### Tuning the maximum zone-centre phonon frequency without LO shift of GaAlAs2 (R3m) through the biaxial strain in the (0001) plane

At what biaxial strain in the (0001) plane does the maximum zone-centre phonon frequency without LO shift of GaAlAs2 (R3m) reach 372.52 cm⁻¹, within 0.50 cm⁻¹? Calculations with PBEsol in VASP answer the question. The calculations could be run only at -2.4, -1.6, -0.8 and 0 %.

The search begins at 0 %, which gives 369.71 cm⁻¹. The first run sat at one end of the range of settings, and its result came out too low. That leaves settings on one side only. The next run, at -1.6 %, gives 376.29 cm⁻¹. By a linear estimate, the target lies near -0.68 %. The next run uses the closest setting, -0.8 %. It returns 372.86 cm⁻¹. That counts as a match for 372.52 cm⁻¹. The search stops after three runs.